This section searches 12 crystals of three elements for a density of 8.128 g/cm³ within 0.400 g/cm³. Each candidate is calculated in turn with PBE in VASP.

The table below lists the known mean atomic mass of every candidate.

| candidate | mean atomic mass (u) |
|---|---|
| TiTaO4 (R-3m) | 49 |
| Ti2SiO6 (C2) | 24 |
| VPb3N3 (Cmcm) | 102 |
| Zn3Cd5Te8 (Cm) | 111 |
| K3Au3Sb2 (R-3m) | 119 |
| WMoN2 (P-3m1) | 77 |
| CaMn2Sb2 (P-3m1) | 79 |
| PtIrW2 (Pmm2) | 189 |
| PbIF (P4/nmm) | 118 |
| Li7MnAs4 (P-42m) | 34 |
| AlCu6Bi (Pmm2) | 77 |
| LaYAl6 (P-6m2) | 49 |

For crystals of three elements, earlier results link a higher mean atomic mass to a mostly higher density, and the search relies on this link.

We calculate PtIrW2 first and obtain 20.447 g/cm³. To bring the result down, we take a crystal with a lower mean atomic mass, namely WMoN2 at 77 u. Its result is 12.568 g/cm³. The result is too high. A lower mean atomic mass points to Ti2SiO6, with 24 u, and the calculation gives 2.262 g/cm³. The result is too low. A higher mean atomic mass points to TiTaO4, with 49 u, and the calculation gives 7.990 g/cm³. The result matches the target within the tolerance, which identifies this crystal as the one sought.